Which of these 8 crystals that contain barium comes to a band gap of 2.0 eV within 0.1 eV? Candidates are taken one at a time, with HSE12 calculations in VASP. These runs used structures relaxed previously with HSE06.

Known values of mean atomic mass for all candidates:

| candidate | structure | mean atomic mass (u) |
|---|---|---|
| Ba2TlRuO6 | Fm-3m | 67.61 |
| BaCu2O2 | I4_1/amd | 59.28 |
| BaMgF4 | Cmc2_1 | 39.60 |
| BaCaTi2O6 | Pmm2 | 36.91 |
| Ba2LuRuO6 | Fm-3m | 64.67 |
| BaTi2PbO6 | Pmm2 | 53.63 |
| BaSrTi2O6 | Pmm2 | 41.67 |
| Ba2AlRuO6 | Fm-3m | 49.87 |

Previous results suggest that, for crystals that contain barium, the band gap is mostly smaller where the mean atomic mass is higher. Candidates are picked with this in mind.

First up is BaMgF4, which gives 9.8 eV. Since that is too high, Ba2TlRuO6 is run next for its higher mean atomic mass (67.61 u). It gives 2.0 eV. That matches the target of 2.0 eV. Search closed after two runs.